**Selection among crystals that contain arsenic of a crystal with a prescribed minimum direct gap**

One of 13 crystals that contain arsenic with a minimum direct gap of 1.91 eV, within a tolerance of 0.06 eV, is sought. The candidates are calculated in turn with LAK, using VASP. The geometries had been obtained in advance by relaxation with r2SCAN.

The table below lists the known mean atomic mass of each candidate.

```
candidate,structure,mean atomic mass (u)
AuSnAs,C2,130.20
Ag3AsSe3,R3c,90.78
MgSiAsP,I2_12_12_1,39.57
In8As5P3,Pm,86.63
MgInAsSe,R3m,73.25
AlIn5As4P2,Pmm2,80.23
Ga4As2PN,I-4,59.21
CdSiAsP,I2_12_12_1,61.60
Al3B2AsP4,R3m,30.14
Ga5SbAs3P,R3m,72.61
Ga5InSbAs5,P3m1,79.98
KAsCO,R3m,35.51
Al2SbAs,Pmm2,62.66
```

In earlier results for crystals that contain arsenic, the minimum direct gap mostly falls as the mean atomic mass rises, a higher mean atomic mass going with a smaller minimum direct gap. This trend guides the selection. As the first candidate, Al2SbAs is taken. Its minimum direct gap comes out as 1.56 eV. The value is too low. The next candidate is therefore Ga4As2PN, whose mean atomic mass is lower, at 59.21 u, and for which 1.19 eV is obtained. Against the expectation from the rule of thumb, the value for Ga4As2PN lies further from the target. It follows that the mean atomic mass is not all that matters, and further candidates are examined. Since the value falls short of the target, a candidate with a lower mean atomic mass is chosen, namely KAsCO (35.51 u). The calculation yields 3.25 eV. A crystal with a higher mean atomic mass is needed because the last value is too high. The choice falls on MgSiAsP (mean atomic mass 39.57 u), which gives 1.90 eV. This crystal meets the target of 1.91 eV within the tolerance and is thus the one that was sought. The search required four runs.